The aim is to find, among 11 crystals that contain iron, one whose net spin moment per atom is 0.62 μB to within 0.07 μB. Each candidate is calculated in turn with r2SCAN, using GPAW 26.7.0. Below is the density of states near the Fermi level of each candidate, as found in earlier calculations.

```json
[
  {"candidate": "FeRh (CsCl type)", "DOS within 0.2 eV of the Fermi level (states/eV per atom)": 0.796},
  {"candidate": "FeCo (CsCl type)", "DOS within 0.2 eV of the Fermi level (states/eV per atom)": 0.335},
  {"candidate": "Ba2TaFeO6 (P4/mmm)", "DOS within 0.2 eV of the Fermi level (states/eV per atom)": 0.150},
  {"candidate": "MnFeSb (P-62m)", "DOS within 0.2 eV of the Fermi level (states/eV per atom)": 0.694},
  {"candidate": "Fe3C (R-3c)", "DOS within 0.2 eV of the Fermi level (states/eV per atom)": 0.497},
  {"candidate": "AlInFe4B4 (Cmmm)", "DOS within 0.2 eV of the Fermi level (states/eV per atom)": 0.173},
  {"candidate": "FeO (rock salt)", "DOS within 0.2 eV of the Fermi level (states/eV per atom)": 0.595},
  {"candidate": "MnFe2PdPt2 (P4/mmm)", "DOS within 0.2 eV of the Fermi level (states/eV per atom)": 0.601},
  {"candidate": "FePdTe2 (P-3m1)", "DOS within 0.2 eV of the Fermi level (states/eV per atom)": 0.615},
  {"candidate": "Ba2FeMoO6 (Fm-3m)", "DOS within 0.2 eV of the Fermi level (states/eV per atom)": 0.181},
  {"candidate": "FeCo2Se4 (C2/m)", "DOS within 0.2 eV of the Fermi level (states/eV per atom)": 0.490}
]
```

Earlier results for crystals that contain iron show that those with a higher density of states near the Fermi level mostly have a larger net spin moment per atom, which helps choose where to look next.

Our first calculation is for FeRh and gives 2.20 μB.

The value lies above the target, and FeCo, whose density of states near the Fermi level of 0.335 states/eV per atom is lower, is tried next. The result is 2.42 μB.

This time the rule of thumb did not hold: FeCo took us further from the target. So the density of states near the Fermi level is not all that matters here. The search goes on. Being too high, this points towards a lower density of states near the Fermi level. The candidate Ba2TaFeO6, with a density of states near the Fermi level of 0.150 states/eV per atom, gives 0.48 μB.

Following a straight line through the two latest results, we aim for a density of states near the Fermi level of about 0.163 states/eV per atom. That points to AlInFe4B4 (0.173 states/eV per atom), which gives 0.60 μB.

This is the crystal we were looking for, so the search stops here.